At which pressure does the band gap of Ga2O3 (Ia-3) come to 2.9 eV, within 0.1 eV? We answer this with PBE calculations in VASP. Runs are available at 0, 5, 10 and 20 GPa and at no other setting.

The first run, at 0 GPa, gives 2.2 eV. The opening run at the edge of the range returns a value below the target. That leaves settings on one side only, and 10 GPa comes next, with a result of 2.6 eV.

A straight line through the last two runs reaches the target at about 17.5 GPa. The nearest available setting, 20 GPa, gives 3.0 eV. The result lies within the tolerance, which ends the search after three runs.